### Search over biaxial strain in the (110) plane for a target band gap of ZnCu2GeSe4 (I-42m)

The question addressed is at which biaxial strain in the (110) plane the band gap of ZnCu2GeSe4 (I-42m) reaches 0.823 eV, within 0.008 eV. This is answered by HSE06 calculations in the unnamed plane-wave code. The runs are limited to 0, +0.75, +1.5 and +2.25 %, and no other settings can be calculated.

A first run was made at 0 %, giving 0.882 eV. As the value from the first run, made at the edge of the available settings, was too high, only settings on one side are left to be considered. The run with +1.5 % gives 0.770 eV. A straight line through the last two runs reaches the target at about +0.79 %. The nearest available setting, +0.75 %, was run next and gave 0.826 eV. As the target is reached within the tolerance, the search is stopped. Three runs were made in all.